Selection among crystals of space group Cmcm by minimum direct gap

Candidates are calculated one after another until one has a minimum direct gap of 3.136 eV, within 0.200 eV. The pool holds 11 crystals of space group Cmcm. The method is HSE03 in VASP. The crystal structures had been relaxed beforehand with PBEsol.

The following table lists each candidate with its mean atomic mass.

\begin{tabular}{lr}
\hline
candidate & mean atomic mass (u) \\
\hline
CsCu2Cl3 & 61.1 \\
CsCu2F3 & 52.8 \\
CsCuS2 & 65.1 \\
MgHgHF3 & 47.1 \\
MgZnHF3 & 24.6 \\
CsAu2Br3 & 127.8 \\
CsCuSe2 & 88.6 \\
CsCu2I3 & 106.8 \\
CsCu2Br3 & 83.3 \\
CsCuO2 & 57.1 \\
MgCdHF3 & 32.5 \\
\hline
\end{tabular}

Among crystals of space group Cmcm, a higher mean atomic mass mostly goes with a smaller minimum direct gap. This rule comes from earlier results. It is used to pick the next candidate.

The calculation for MgCdHF3 comes first. Its minimum direct gap is 6.090 eV.

The target is lower. Hence CsCu2Br3 is tried, whose mean atomic mass is higher at 83.3 u. Its value is 3.188 eV.

The candidate CsCu2Br3 meets the target with 3.188 eV. The search took two runs.